## Screening films with (111) faces by surface energy

The question: which of 10 films with (111) faces has a surface energy of 1.395 J/m², within 0.090 J/m²? The surface energy is calculated with MACE-MPA-0 in MACE 0.3.16, for one candidate at a time.

Earlier calculations give the mean nearest-neighbour distance of each candidate. They are listed below.

| candidate | crystal structure | film | mean nearest-neighbour distance (Å) |
|---|---|---|---|
| Mo(111) | bcc | 7.2 Å | 2.6021 |
| Ta(111) | bcc | 3.8 Å | 2.6263 |
| Mn(111) | fcc | 6.1 Å | 2.5175 |
| Li3As(111) | Cu3Au type | 6.8 Å | 2.7077 |
| NbRu3(111) | Cu3Au type | 6.7 Å | 2.7060 |
| ScIn3(111) | Cu3Au type | 12.9 Å | 3.1271 |
| Cd3Ni(111) | Cu3Au type | 7.1 Å | 2.8413 |
| ZnPt3(111) | Cu3Au type | 6.7 Å | 2.7391 |
| GaNi3(111) | Cu3Au type | 8.1 Å | 2.5156 |
| CoSi2(111) | fluorite | 18.4 Å | 2.3104 |

Earlier results for films with (111) faces show a pattern. Those with a larger mean nearest-neighbour distance mostly have a lower surface energy. This guides our choice. The first candidate is Mo(111). Its surface energy comes out at 3.247 J/m². A larger mean nearest-neighbour distance should bring the value down. So we try ScIn3(111), at 3.1271 Å. The result is 0.610 J/m². Too low. The next candidate should have a smaller mean nearest-neighbour distance. We take Cd3Ni(111) (2.8413 Å), which gives 0.506 J/m². The result for Cd3Ni(111) moved away from the target, against the rule of thumb. So the mean nearest-neighbour distance is not all that counts. We carry on. A smaller mean nearest-neighbour distance should bring the value up. So we try Ta(111), at 2.6263 Å. The result is 2.843 J/m². The last two results, joined by a straight line, point to a mean nearest-neighbour distance of roughly 2.7595 Å. Next: ZnPt3(111) (2.7391 Å), result 1.427 J/m². So this crystal is the one sought. We stop here.